Aim of these runs: find the biaxial strain in the (0001) plane at which the density of GaInSb2 (R3m) comes to 5.487 g/cm³ within 0.010 g/cm³. Method: r2SCAN, program: VASP 6.6.1. The settings available to me are -1.5, -0.75, 0, +0.75 and +1.5 %, and no others.

First run at -0.75 %: 5.607 g/cm³. The value so far is too high. Since stretching a crystal usually lowers its density, I moved to +0.75 %, which gives 5.483 g/cm³.

That is within the tolerance, so I stop here after two runs. From interpolation between the runs, 5.487 g/cm³ itself would fall at about +0.702 %.